Calculations with MACE-MPA-0, carried out in MACE, are used to find the share of P replaced by As that brings the volume per atom of LiZnP (half-Heusler) to 16.3 Å³, within 0.1 Å³. Calculations are available only at the following settings: 0, 25, 50, 75 and 100 %.

A first calculation at 100 % returns 17.9 Å³.

Too high a value at the very first setting, which lies at one end of the range, leaves settings on one side only. Of these, 50 % is tried next and gives 16.8 Å³.

The last two runs, joined by a straight line, point to roughly 27 %. 25 % is the closest setting available and yields 16.3 Å³.

That result meets the target of 16.3 Å³ within the tolerance, so no further runs are needed.